# On the dependence of the density of Si2GeSnO8 (Cmmm) on pressure

This section determines the pressure at which Si2GeSnO8 (Cmmm) attains a density of 5.85 g/cm³, within 0.02 g/cm³, using MACE-MPA-0 calculations carried out in MACE. Calculations are available at 0, 5, 10, 15 and 20 GPa and at no other settings.

The first run, at 10 GPa, gives 5.67 g/cm³. The value so far is too low. Since pressure raises the density, the next setting is 20 GPa, which gives 5.86 g/cm³. The target of 5.85 g/cm³ is thereby met within the tolerance, after two runs in all.